### A screen of films with (100) faces by electron affinity

We looked among 12 films with (100) faces for one whose electron affinity came to 2.13 eV, within 0.08 eV, calculating one candidate after another with HISS in the unnamed plane-wave code. The calculations started from structures that had already been relaxed with PBEsol. The band gap of the candidates had been calculated before, and the values appear in the table below.

| candidate | crystal structure | film | band gap (eV) |
|---|---|---|---|
| Sr2SO3(100) | – | 10 Å, S at the surface | 3.93 |
| Sr2SeO3(100) | – | 10 Å, Se at the surface | 3.23 |
| Ba6Sr5Ca4S15(100) | – | 11 Å, Ca at the surface | 2.95 |
| BaCu2PbO3(100) | – | 13 Å, Pb at the surface | 2.31 |
| Ba2Cu2O3(100) | – | 13 Å, Ba at the surface | 3.85 |
| BaSrCu2O3(100) | – | 13 Å, Sr at the surface | 3.72 |
| BaCaCu2O3(100) | – | 13 Å, Ca at the surface | 3.58 |
| SrO2(100) | – | 10 Å, O at the surface | 4.81 |
| Ba6Sr5Pb4S15(100) | – | 11 Å, Pb at the surface | 1.81 |
| Ra4Ba6Sr5S15(100) | – | 11 Å, Ra at the surface | 2.97 |
| Ba2SrS3(100) | – | 11 Å, Ba at the surface | 3.01 |
| Sr2ZnAsP(100) | Cmc2_1 | 8.4 Å | 1.39 |

The choice of candidates drew on a pattern seen earlier in films with (100) faces: where the band gap was larger, the electron affinity was mostly smaller.

First came Ba2SrS3(100), and its electron affinity turned out to be 1.57 eV. That was too low, so the next candidate had a smaller band gap: BaCu2PbO3(100), with 2.31 eV. It gave 3.16 eV. A straight line through the last two results put the target at a band gap of about 2.76 eV. Of the remaining candidates, Ba6Sr5Ca4S15(100) came nearest, with 2.95 eV, and it gave 2.21 eV. That was close enough to 2.13 eV, so this crystal was the one the search had been looking for. It took three runs.